Which of the crystals of four elements has the wanted effective electron mass

Which of these 10 crystals of four elements reaches an effective electron mass of 0.48 mₑ within 0.01 mₑ? Running them in turn with r2SCAN in VASP. Known from earlier runs: the band gap of each candidate. See the table.

```
candidate     structure  band gap (eV)
BaTaNO2          P4/mmm           0.71
ZrHfGe2O8          C2/m           2.56
Y3Sc2BN6             Cm           0.94
MgCu2SiSe4       Pmn2_1           1.35
BaSr2Zr3O9        P-3m1           3.81
BaHgGeSe4          Ama2           1.64
LuAlGa2Se6           R3           0.77
Zr3HfSn4S16        P2/m           0.70
Al3Ga3Sb4As2         Cm           0.75
CdGe2SnN4            Cm           0.45
```

Among crystals of four elements, earlier results link a larger band gap to a larger effective electron mass in most cases. The choice follows this. Al3Ga3Sb4As2 first. Result: 0.15 mₑ. This is below the target, so a crystal with a larger band gap is next: BaHgGeSe4, with 1.64 eV. It gives 0.47 mₑ. The crystal we looked for is found. The search ends.